At which strain along [001] under uniaxial stress does the uniaxial stress of Ta2O5 (Cm) reach 4.2 GPa, within 0.4 GPa? This is determined here through PBE calculations in VASP. Calculations are available only at the following settings: -1.6, -0.8, +0.8 and +1.6 %.

At -0.8 %, the initial calculation yields -2.2 GPa. At this stage the result is too low. It is known that more stretching needs more tensile stress. The search therefore moves to +1.6 %, where the value is 4.4 GPa. The target of 4.2 GPa is met at +1.6 %, with 4.4 GPa. The search took two runs.